Finding the pressure that gives P3N5 (Imm2) a wanted lattice parameter b

We want the lattice parameter b of P3N5 (Imm2) to come to 12.8175 Å, within 0.0100 Å, by changing the pressure. Calculations with rev-vdW-DF2 in CP2K 2026.2 show when it does. Only the settings 0, 2, 4 and 6 GPa are available for runs.

The search begins at 0 GPa, which gives 12.9673 Å. So far the result is too high. We know that pressure usually shortens the lattice parameters, so we move to 2 GPa and get 12.8914 Å. Draw a straight line through the last two results: it hits the target near 3.9 GPa. The nearest setting we can use is 4 GPa, and it gives 12.8217 Å. This is within the tolerance, so the search stops here.